This section concerns the biaxial strain in the (001) plane needed for the density of WMoO6 (P4/mmm) to reach 5.70 g/cm³, within a tolerance of 0.01 g/cm³. I ran LDA calculations in SIESTA 5.4.2 at successive settings. Calculations can be carried out only at the following settings: 0, +0.5, +1 and +1.5 %.

I began at 0 % and obtained 5.80 g/cm³. The value obtained so far was too high. Since stretching a crystal usually lowers its density, I chose +0.5 % as the next setting, which gave 5.75 g/cm³. The last two runs, joined by a straight line, point to about +1.00 %. At +1 %, the closest available setting, I obtained 5.70 g/cm³. This lies within the tolerance around the target of 5.70 g/cm³, so I ended the search after three runs.

All runs described above are collected below in the order in which they were made.

| strain (%) | density (g/cm³) |
|---|---|
| 0 | 5.80 |
| 0.5 | 5.75 |
| 1 | 5.70 |